## The biaxial strain in the (001) plane at which Al3Cu4PtRu4 (Cm) reaches a target strain normal to the plane

We look for the biaxial strain in the (001) plane at which the strain normal to the plane of Al3Cu4PtRu4 (Cm) reaches -1.1 % within 0.2 %, and answer this with PBE calculations in the unnamed code. Calculations are possible at -2, -1, +1 and +2 % and at no intermediate or further settings.

At +2 %, the first run yields -2.2 %.

The value so far is too low. Since a crystal that is stretched in a plane usually gets thinner across it, the next run moves to +1 %, which gives -1.1 %.

With this value inside the tolerance, no further run is needed.